**Search for the biaxial strain in the (0001) plane that gives Ga8Se7S (P3m1) a target effective electron mass**

At which biaxial strain in the (0001) plane does Ga8Se7S (P3m1) have an effective electron mass of 0.534 mₑ? A deviation of up to 0.009 mₑ is accepted. The search uses PBE+D3 calculations run in SIESTA 5.4.2. Structures were not relaxed in this step. They had been relaxed beforehand with PBE+D3(BJ). Only the settings -3.6, -2.4, -1.2 and 0 % are available for runs.

A first run at −1.2 % gives 0.145 mₑ. The value is too low. A single run cannot show the direction. So a second run is made at −3.6 %, giving 0.530 mₑ. The condition is fulfilled. No further runs are needed.